**Selecting from crystals that contain silicon by mean nearest-neighbour distance**

Which of 13 crystals that contain silicon has a mean nearest-neighbour distance of 2.5885 Å, within 0.0300 Å? The mean nearest-neighbour distance is calculated with MACE-MPA-0 in MACE, one candidate at a time. The candidates and their known mean atomic masses are as follows.

```
candidate	structure	mean atomic mass (u)
Zr2TiSiO8	I-4m2	32.2
Li2CdSiS4	I-4	35.3
ZrSi2GeO8	I-4m2	29.0
HfSi2SnO8	P-1	40.1
Hf4Co4Si7	I4/mmm	76.4
Ir4SiGe3	I4mm	126.9
HfTi2TaSi4	Pmm2	70.9
Zr3NiSi4	Pm	55.6
Si6SnPb	P-42m	61.8
TiSi2	fluorite	34.7
CoSi	zinc blende	43.5
Si13Ge	Cm	31.3
HfSi4GeP8	I-4	43.7
```

In crystals that contain silicon, as earlier results show, the mean nearest-neighbour distance mostly rises with the mean atomic mass: a higher mean atomic mass goes with a larger mean nearest-neighbour distance. This guides the search. The search starts with HfSi4GeP8, which gives 2.2937 Å. Since the value is too low, HfTi2TaSi4 is chosen next for its higher mean atomic mass, 70.9 u. It gives 2.5947 Å. This crystal is the one that was looked for, and the search ends after two runs.